We want the pressure at which Ge2TeSe (R-3m) has a mean nearest-neighbour distance of 2.8735 Å, to within 0.0010 Å. The runs below use PBE in GPAW 26.7.0. Only the settings 0, 0.5, 1 and 1.5 GPa can be used here, so any value in between has to be judged from these runs.

At 1 GPa, the result is 2.8656 Å. At this point the result is too low. It is known that pressure usually brings the atoms closer together. Following that, the next run uses 0.5 GPa, and the value there is 2.8741 Å.

This falls inside the tolerance, so no further runs are needed. In total the search took two runs. An interpolation between the runs places an exact 2.8735 Å at about 0.535 GPa.